The mean nearest-neighbour distance of InWO4 (Cmmm) depends on the biaxial strain in the (001) plane. Using LDA in VASP, we search for the setting that brings it to 1.972 Å, within 0.001 Å. Calculations can be carried out only at the following settings: 0, +1, +2 and +3 %.

The first run, at +3 %, gives 1.988 Å. The value obtained so far is too high. Since stretching a crystal usually moves its atoms apart, the next run uses +1 %, which gives 1.976 Å. The last two runs suggest, by a linear estimate, a setting of about +0.3 %. The closest one available is 0 %, and it yields 1.971 Å. The result falls within the tolerance, and the search stops after three runs.